At which strain along [0001] under uniaxial stress does the transverse strain of TaNbCN (P-6) come to -0.43 %? The tolerance is 0.04 %. To answer this, I ran PET-OMat-S calculations in UPET. The calculations can only be done at -2, -1, +1 and +2 %.

The first run, at +1 %, gives -0.20 %.

So far the result is too high. Since a crystal that is stretched in one direction usually shrinks across it, the next setting should be +2 %. The run with +2 % gives -0.41 %. The result matches -0.43 % within the tolerance. So the search stops after two runs.